**Strain along [1-100] under uniaxial stress and the maximum zone-centre phonon frequency without LO shift of WMoO4 (P-6m2): locating a target value**

The task is to find the strain along [1-100] under uniaxial stress at which WMoO4 (P-6m2) has a maximum zone-centre phonon frequency without LO shift of 780.98 cm⁻¹. A deviation of 0.60 cm⁻¹ is allowed. Each run is a calculation with PET-MAD-S 1.6+D3(BJ), done in UPET. The runs can be done at -1, -0.5, 0, +0.5 and +1 %. No other settings are possible.

We start at 0 %. The result is 782.51 cm⁻¹. The value exceeds the target. A second point is needed to see the trend. At +1 % we get 776.09 cm⁻¹. Between 0 % and +1 % the value passes the target. We run at +0.5 % and get 779.33 cm⁻¹. The answer is that no available setting works. The target 780.98 cm⁻¹ lies between the results of the neighbours 0 % and +0.5 %, and both are outside the tolerance. The closest is 0 %, giving 782.51 cm⁻¹. A straight line through the two results reaches the target near +0.24 %.